Search among crystals of space group P3m1 for a wanted effective electron mass

The task was to find which of 9 crystals of space group P3m1 had an effective electron mass of 0.52 mₑ, within 0.02 mₑ. The effective electron mass was calculated with PBE in GPAW for one candidate at a time. The calculations started from crystal structures that had been relaxed with PBEsol.

Earlier calculations had given the band gap for every candidate. The values were as follows.

| candidate | band gap (eV) |
|---|---|
| Mg4TeSe2S | 1.676 |
| MgZn2Se3 | 1.548 |
| LaScO3 | 3.591 |
| Cd3SnTeSe3 | 0.600 |
| Zn4Te3Se | 0.711 |
| Zn2CdHgS4 | 0.818 |
| Cu2AuI3 | 0.628 |
| Y2GaBN4 | 0.626 |
| Zn3Cd3Se5S | 0.682 |

For crystals of space group P3m1, earlier results had shown that the band gap and the effective electron mass mostly rose together, with a larger band gap giving a larger effective electron mass. We relied on this when choosing.

The calculation for the first candidate, MgZn2Se3, gave 0.12 mₑ.

Because the last result was too low, LaScO3, with a larger band gap of 3.591 eV, was calculated next and gave 1.05 mₑ.

That was too high, so a crystal with a smaller band gap came next: Mg4TeSe2S, whose band gap was 1.676 eV. It gave 0.22 mₑ.

After three runs, the search was stopped. The results and the search rule placed the band gap of the wanted crystal between 1.676 eV and 3.591 eV, and no remaining candidate had a value there. Of the crystals computed, Mg4TeSe2S came closest, with 0.22 mₑ against the target of 0.52 mₑ.